Locating the pressure that yields a desired volume per atom for Ca3BiN (Pm-3m)

For Ca3BiN (Pm-3m), we vary the pressure until the volume per atom matches 22.56 Å³ to within 0.04 Å³, calculated with PET-OMAD-S in UPET. Only the settings 0, 0.5, 1 and 2 GPa are admissible for the calculations.

At 0 GPa, the initial calculation yields 22.73 Å³. 0.5 GPa is chosen next because the value is too high and pressure lowers the volume per atom. This run gives 22.54 Å³. This value falls inside the tolerance, which concludes the search.